## SnPbTeS (P4/mmm): pressure required for a specified mean nearest-neighbour distance

The mean nearest-neighbour distance of SnPbTeS (P4/mmm) depends on the pressure, and PET-OMat-S runs in UPET are used to find where it reaches 3.0860 Å, within 0.0040 Å. The workflow accepts 0, 1, 2 and 3 GPa as settings and no others.

A first calculation at 1 GPa gives 3.0967 Å.

It is known that pressure usually brings the atoms closer together. As the value so far is too high, 2 GPa is the appropriate next setting. It yields 3.0764 Å. Between 1 GPa and 2 GPa the result passes the target of 3.0860 Å, but both values stay outside the tolerance and no further setting is available. The best result is 3.0764 Å, at 2 GPa. A straight line through the two results reaches the target at about 1.5 GPa.